### Choice of strain along [11-20] under uniaxial stress for a target density in InCuSe2 (R3m)

The strain along [11-20] under uniaxial stress at which the density of InCuSe2 (R3m) equals 5.563 g/cm³, to within 0.004 g/cm³, is found by calculations in UPET 0.3.1 with PET-OMat-S. The set of settings for which results can be obtained is limited to -2, -1, 0, +1 and +2 %.

At 0 %, the first run yields 5.519 g/cm³. With the value too low, the next setting is chosen on the side indicated by physics: stretching a crystal usually lowers its density. This gives -1 %, with the result 5.540 g/cm³.

A straight line through the last two runs reaches the target at about -2.1 %. The nearest available setting is -2 %, which gives 5.561 g/cm³. The result lies within the tolerance, and the search stops here, after three runs.